## Strain along [111] under uniaxial stress required for a given Fermi velocity of TaCo3 (Cu3Au type)

At which strain along [111] under uniaxial stress does the Fermi velocity of TaCo3 (Cu3Au type) equal 2.565 ×10⁵ m/s, within 0.007 ×10⁵ m/s? PBEsol calculations in VASP are used to answer this. Runs are available at -3, -1.5, 0, +1.5 and +3 % and at no intermediate or further settings.

Starting at 0 %, the calculated value is 2.523 ×10⁵ m/s. The result is too low. A second run at -1.5 % is needed to see the direction of the change and gives 2.551 ×10⁵ m/s. Continuing in the same direction to -3 % gives 2.568 ×10⁵ m/s, as the previous step was too short. This is sufficiently close to the target of 2.565 ×10⁵ m/s, so the search ends after three runs.